# Adjusting share of Si replaced by As to reach a target distance to the site's neighbours in ZrHfTi2Si4 (Pm)

For ZrHfTi2Si4 (Pm), the share of Si replaced by As is varied until the distance to the site's neighbours comes to 2.6865 Å within 0.0020 Å, with each run calculated by PET-OMat-S in UPET. At present, the calculations can be carried out at 0, 6.25, 12.5 and 25 % only.

At 0 %, the first result is 2.6487 Å.

Too low at the extreme setting means the remaining settings are all on one side. The next run uses 12.5 % and returns 2.6868 Å.

This lies within the tolerance, so the search ends here.